Finding the biaxial strain in the (001) plane at which FeNi (P4/mmm) reaches a target maximum atomic spin moment

Sought: the biaxial strain in the (001) plane that brings the maximum atomic spin moment of FeNi (P4/mmm) to 2.729 μB, within 0.007 μB. Each run uses PBEsol in CP2K. Runs are restricted to -2.4, -1.2, 0, +1.2 and +2.4 %, and the search is confined to these settings.

A first run at -2.4 % yields 2.630 μB.

The first run used the setting at one end of the range, and its result was too low. Only settings on one side remain, so the next run used 0 %, which gave 2.710 μB.

The result moved the right way, though not far enough. At +1.2 %, the next run gives 2.744 μB.

No available setting meets the tolerance. The target of 2.729 μB falls between the results of the adjacent settings 0 % and +1.2 %, with +1.2 % the closer at 2.744 μB. By linear interpolation the target would be reached at about +0.7 %.